Searching crystals of two elements for a target volume per atom

To find which of 12 crystals of two elements reaches a volume per atom of 34.30 Å³ within 1.00 Å³, calculations with PBE in the unnamed plane-wave code are made candidate by candidate. Each candidate's mean atomic mass is known beforehand and appears in the table below.

```
candidate,structure,mean atomic mass (u)
BSe,rock salt,45
La4O,I4/mmm,114
C5N,F-43m,12
HfSi2,fluorite,78
MoF2,R3m,45
Be3C2,R-3c,10
Ba2Sc,I4/mmm,107
K2S,antifluorite,37
Si3Ge2,I4/mmm,46
WSe2,fluorite,114
GaN,wurtzite,42
CsBa3,I4/mmm,136
```

Since earlier results for crystals of two elements show a higher mean atomic mass mostly going with a larger volume per atom, the candidates are chosen accordingly.

1. Calculated first, CsBa3 gives 71.88 Å³.
2. Since the result is too high, the next candidate has a lower mean atomic mass. This is Si3Ge2, at 46 u, and it gives 16.71 Å³.
3. A straight line through the last two results puts the target at a mean atomic mass of about 75 u. Of those left, HfSi2 comes nearest (78 u), and it gives 20.45 Å³.
4. Since the result is too low, the next candidate has a higher mean atomic mass. This is La4O, at 114 u, and it gives 33.91 Å³.

The crystal thus meets the target within the tolerance, and the search ended.